Problem: find the pressure for which the volume per atom of Ga8SeS7 (P3m1) is 21.496 Å³, within 0.050 Å³. Method: calculations with PBE+D3(BJ), carried out in VASP. Runs are possible at 0, 0.5, 1 and 2 GPa and at no other setting.

Starting at 0 GPa, we obtain 21.840 Å³. It is known that pressure lowers the volume per atom. Since the value so far is too high, this points the search toward 0.5 GPa, and that setting gives 21.503 Å³. The search is therefore complete after two runs, with the result within the tolerance.